The target is a basal-plane thermal expansion coefficient at 300 K of 8.9 ×10⁻⁶/K, within 0.3 ×10⁻⁶/K, among 11 crystals of space group P4/mmm. Each candidate's basal-plane thermal expansion coefficient at 300 K is calculated in turn with PET-OMAD-S in UPET 0.3.1. Previous calculations provide the bulk modulus for all candidates, as follows:

| candidate | bulk modulus (GPa) |
|---|---|
| HfTaC2 | 267.5 |
| ZrHfGe2 | 116.0 |
| Cd3SnSe4 | 63.7 |
| NbMo3 | 230.4 |
| TaPt | 236.0 |
| K2PtBr4 | 11.7 |
| TaRh | 234.7 |
| WMoSi4 | 207.6 |
| Ta3NbC4 | 298.8 |
| HfTaCN | 272.2 |
| HfNbC2 | 253.8 |

Earlier results for crystals of space group P4/mmm point to a rule that holds for most of them: a higher bulk modulus goes with a smaller basal-plane thermal expansion coefficient at 300 K. The candidates were picked on that basis.

First candidate: K2PtBr4, giving 14.7 ×10⁻⁶/K. Since the value is too high, the next choice is ZrHfGe2, whose bulk modulus is higher at 116.0 GPa. The result is 9.0 ×10⁻⁶/K. This crystal is the one being sought, so the search ends after two runs.